**A target estimated Vickers hardness among crystals that contain arsenic**

Among 11 crystals that contain arsenic, the aim is one with an estimated Vickers hardness of 3.9 GPa, give or take 0.1 GPa. The estimated Vickers hardness is calculated with PET-OMAD-S in UPET 0.3.1 for one candidate after another. The table below lists the formation energy of each candidate, taken from earlier calculations.

| candidate | formation energy (eV/atom) |
|---|---|
| Ga2In3As4P (Imm2) | -0.2302 |
| In3BAs2P2 (R3m) | 0.0385 |
| Al7Sb4As3 (Cm) | -0.2310 |
| Ga6As5N (P31m) | -0.2816 |
| Al7As5P2 (R3m) | -0.4649 |
| B3AsN2 (I-4m2) | -0.3364 |
| Al3As2P (Imm2) | -0.4749 |
| GaIn4As5 (R3m) | -0.2029 |
| Al3GaSbAs2P (Pm) | -0.3227 |
| AlIn4As3P2 (C2) | -0.2549 |
| Ga5InAs2P4 (P1) | -0.3322 |

Among crystals that contain arsenic, a higher formation energy has mostly gone together with a lower estimated Vickers hardness in earlier results, and that pattern guides the search. A calculation for Al7As5P2 opens the search and yields 5.7 GPa. Too high, then. Next is Ga5InAs2P4, whose formation energy of -0.3322 eV/atom is higher, and it yields 5.8 GPa. With Ga5InAs2P4, the value drifts away from the target despite the rule of thumb. So formation energy is only part of the picture, and the search carries on. Since the value is above the target, Ga6As5N follows, its formation energy of -0.2816 eV/atom being higher. It returns 6.1 GPa. The rule of thumb fails for Ga6As5N, whose result moves away from the target. Something besides formation energy matters, so more candidates follow. Since the value is above the target, Al7Sb4As3 follows, its formation energy of -0.2310 eV/atom being higher. It returns 4.7 GPa. Going by a straight line through the last two results, the target should sit at a formation energy of about -0.2021 eV/atom. Next comes GaIn4As5 (-0.2029 eV/atom), giving 3.9 GPa. That matches the target of 3.9 GPa, so this crystal is the one sought.